## Finding the share of Se replaced by S at which GaAgHg2Se4 (I-42m) reaches a target lattice parameter a

For GaAgHg2Se4 (I-42m), a lattice parameter a of 5.883 Å is wanted, within 0.010 Å. The share of Se replaced by S that gives it is found from HSE06 calculations in VASP. Runs are possible only at 0, 25, 50, 75 and 100 %.

At 75 %, a first value of 5.914 Å is obtained. The value is too high. Which way to go cannot be told from one run. A second run at 50 % gives 5.976 Å. The last change moved away from the target. So 100 % is tried instead. The result is 5.851 Å. No setting meets the tolerance. The target of 5.883 Å lies between the results of 75 % and 100 %, which are neighbours among the available settings. Neither result is close enough. The nearest is obtained with 75 %, at 5.914 Å. A straight line between the two results reaches the target at about 87 %.